We search for the biaxial strain in the (0001) plane that brings the minimum direct gap of SrSb2O6 (P-31m) to 2.783 eV, with a tolerance of 0.040 eV. Each run uses PBE in VASP. The choice of settings is limited to -1.5, 0, +1.5 and +3 %.

We start at 0 % and obtain 3.082 eV.

This is too high, and one run does not show which way to go. A second run at −1.5 % gives 3.296 eV.

The linear estimate from the last two runs is about +2.1 %. We use the closest setting, +1.5 %, and get 2.807 eV.

This falls within the tolerance. The search is complete after three runs.